## Screening crystals of space group P6/mmm that contain silver for a chosen elastic constant C12

Among 8 crystals of space group P6/mmm that contain silver, we look for one whose elastic constant C12 equals 83 GPa to within 1 GPa. The elastic constant C12 is calculated with MACE-MPA-0 in MACE, one candidate after another. Earlier calculations provide the mean nearest-neighbour distance for each of the candidates, and we collect these values in the table that follows.

| candidate | mean nearest-neighbour distance (Å) |
|---|---|
| LaAg3Si2 | 2.803 |
| CoCu2Ag | 2.540 |
| YAg3Si2 | 2.767 |
| GdAg3Si2 | 2.773 |
| In2Ni3Ag | 2.636 |
| CoAgRu2 | 2.536 |
| Ag2Hg | 2.828 |
| LaAl3Ag2 | 2.818 |

Earlier results for crystals of space group P6/mmm that contain silver show that those with a larger mean nearest-neighbour distance mostly have a lower elastic constant C12, and this guides our choice among the candidates.

Beginning with GdAg3Si2, we find an elastic constant C12 of 66 GPa.

Since the value is too low, the search turns to a smaller mean nearest-neighbour distance, choosing In2Ni3Ag (2.636 Å). It gives 83 GPa.

This crystal thus meets the target of 83 GPa within the tolerance, and the search is complete after two runs.